# Transverse strain of CdS (wurtzite) versus strain along [0001] under uniaxial stress: search for a target value

Runs with r2SCAN in the unnamed plane-wave code determine at which strain along [0001] under uniaxial stress the transverse strain of CdS (wurtzite) comes to 0.37 %, within 0.07 %. The available settings are limited to -2, -1, +1 and +2 %.

A first run at -2 % gives 0.66 %.

The current value is too high, and a crystal that is stretched in one direction usually shrinks across it. The search therefore moves to -1 %, which yields 0.33 %. This lies within the tolerance, and the search is complete.